At which pressure does the band gap of CdCN2 (R-3m) reach 2.192 eV, within 0.008 eV? Calculations with rev-vdW-DF2 in Quantum ESPRESSO answer this. Structure relaxation was done with PBEsol prior to the calculations listed here. The data set covers 0, 5, 10 and 20 GPa and no other settings.

We start at 0 GPa. This gives 2.242 eV. The first result, from an end setting, was too high. Settings on one side are all that is left. We try 5 GPa next. The result is 2.229 eV. By a straight line through the last two points, the target lies at about 19.2 GPa. Nearest setting: 20 GPa. Result: 2.086 eV. A linear estimate places the target at about 8.9 GPa. So the next run is at 10 GPa, which gives 2.192 eV. That is within the tolerance. In total the search took four runs.